## Matching a set formation energy among crystals that contain cadmium

Among 8 crystals that contain cadmium, the search looks for a formation energy of -2.247 eV/atom, within 0.080 eV/atom. Each candidate is calculated in turn with LDA in Quantum ESPRESSO.

For each candidate, the volume per atom from earlier calculations is as follows.

| candidate | structure | volume per atom (Å³) |
|---|---|---|
| Li2CdPb | Heusler | 18.026 |
| CdGeP2 | I-42d | 21.556 |
| ScCd | CsCl type | 20.239 |
| CdPbSe2 | R3m | 31.709 |
| V2ZnCdO7 | C2 | 12.406 |
| Mg4CdNiO6 | P2/m | 9.579 |
| CdCuF4 | P4/mmm | 11.094 |
| Rb2CdSe2O6 | R-3m | 16.078 |

Guide for crystals that contain cadmium, from earlier results: a larger volume per atom mostly comes with a higher formation energy.

For Rb2CdSe2O6, the first candidate, the result is -1.535 eV/atom.

Too high, so next is CdCuF4, with its smaller volume per atom (11.094 Å³). It comes out at -1.822 eV/atom.

That is too high, so a crystal with a smaller volume per atom is next: Mg4CdNiO6, at 9.579 Å³. It gives -2.315 eV/atom.

With this result the search is complete: this crystal meets -2.247 eV/atom.